Which of 11 films with (10-10) faces has a surface energy of 3.277 J/m², within 0.090 J/m²? To answer this, the surface energy of one candidate after another is calculated with PET-OMat-S in UPET 0.3.1.

For each candidate, the mean nearest-neighbour distance has been computed before. The following table lists these values.

| candidate | crystal structure | film | mean nearest-neighbour distance (Å) |
|---|---|---|---|
| Sc2InN3(10-10) | P-3m1 | 8.5 Å | 2.1009 |
| AlN(10-10) | wurtzite | 13.5 Å | 1.8595 |
| Be2Fe(10-10) | P6_3/mmc | 3.6 Å | 2.1413 |
| ZrTa2C3(10-10) | P-3m1 | 5.5 Å | 2.0437 |
| GaInO3(10-10) | P6_3/mmc | 8.6 Å | 1.9906 |
| AlAg(10-10) | P-3m1 | 5.1 Å | 2.6601 |
| Zr3C2N(10-10) | P6_322 | 4.9 Å | 2.1440 |
| LiTiS2(10-10) | P-3m1 | 5.9 Å | 2.4120 |
| HfN(10-10) | NiAs type | 8.1 Å | 2.2169 |
| ZnSe(10-10) | wurtzite | 13.8 Å | 2.4435 |
| Al3Ni2(10-10) | P-3m1 | 10.5 Å | 2.4074 |

In earlier results for films with (10-10) faces, candidates with a larger mean nearest-neighbour distance have mostly had a lower surface energy. This is used here to narrow the choice. For Be2Fe(10-10), the first candidate, the result is 2.844 J/m². The value is below the target. The next candidate therefore has a smaller mean nearest-neighbour distance: ZrTa2C3(10-10), at 2.0437 Å, gives 3.330 J/m². The result falls within the tolerance, so this crystal is the one sought, found after two runs.